The aim is to find, among 13 films with (11-20) faces, one whose electron affinity equals 4.322 eV within 0.080 eV. Candidates are calculated one at a time with PBEsol, using VASP 6.6.1. The crystal structures had been relaxed with PBE before these calculations.

Earlier calculations provide the band gap of each candidate, listed as follows.

<table>
<tr><th>candidate</th><th>crystal structure</th><th>film</th><th>band gap (eV)</th></tr>
<tr><td>Sn4PbTe2S3(11-20)</td><td>R3m</td><td>8.6 Å</td><td>0.91</td></tr>
<tr><td>GaIn2Sb2As(11-20)</td><td>P3m1</td><td>9.0 Å</td><td>0.73</td></tr>
<tr><td>InN(11-20)</td><td>wurtzite</td><td>9.0 Å</td><td>0.37</td></tr>
<tr><td>AlInS3(11-20)</td><td>R3c</td><td>6.4 Å</td><td>1.17</td></tr>
<tr><td>AlN(11-20)</td><td>wurtzite</td><td>9.4 Å</td><td>2.90</td></tr>
<tr><td>InAlSb2(11-20)</td><td>P3m1</td><td>9.1 Å</td><td>1.00</td></tr>
<tr><td>SnPbO2(11-20)</td><td>R3m</td><td>3.8 Å</td><td>2.07</td></tr>
<tr><td>GePb2C(11-20)</td><td>R3m</td><td>4.1 Å</td><td>0.45</td></tr>
<tr><td>ZnTe(11-20)</td><td>wurtzite</td><td>6.5 Å</td><td>2.01</td></tr>
<tr><td>GaAlAs2(11-20)</td><td>R3m</td><td>10.2 Å</td><td>0.77</td></tr>
<tr><td>InCuO2(11-20)</td><td>R3m</td><td>3.5 Å</td><td>0.82</td></tr>
<tr><td>CuAgCl2(11-20)</td><td>P3m1</td><td>7.9 Å</td><td>1.30</td></tr>
<tr><td>Al2CS(11-20)</td><td>R-3m</td><td>6.4 Å</td><td>0.44</td></tr>
</table>

Among films with (11-20) faces, a larger band gap mostly goes with a smaller electron affinity, according to earlier results. The search uses this trend. GaIn2Sb2As(11-20) is calculated first and gives an electron affinity of 3.999 eV. To raise the result, we select InN(11-20), with a smaller band gap of 0.37 eV. Its value is 5.042 eV. To lower the result, we select GePb2C(11-20), with a larger band gap of 0.45 eV. Its value is 3.999 eV. The value is too low. We therefore turn to Al2CS(11-20), whose band gap is smaller at 0.44 eV, and obtain 4.295 eV. This matches the target of 4.322 eV, so the search ends with this crystal.